At which strain along [110] under uniaxial stress does the transverse strain of Al10CuPt4 (I4/mmm) come to 0.642 %, within 0.090 %? I answered this with calculations using PBE in VASP. Only -2.4, -1.2, +1.2 and +2.4 % can be used as settings.

Starting at +1.2 %, I obtain -0.444 %. At this point the result was too low. It is known that a crystal that is stretched in one direction usually shrinks across it, so the next run used -1.2 % and gave 0.440 %. Since the last step did not go far enough, I moved on to -2.4 % and obtained 0.873 %. The search ends without a setting inside the tolerance. Settings -2.4 % and -1.2 % are neighbours and bracket the target of 0.642 %, yet both miss it. I report -1.2 % as the closest, giving 0.440 %, and a linear interpolation between -2.4 % and -1.2 % places the target at roughly -1.8 %.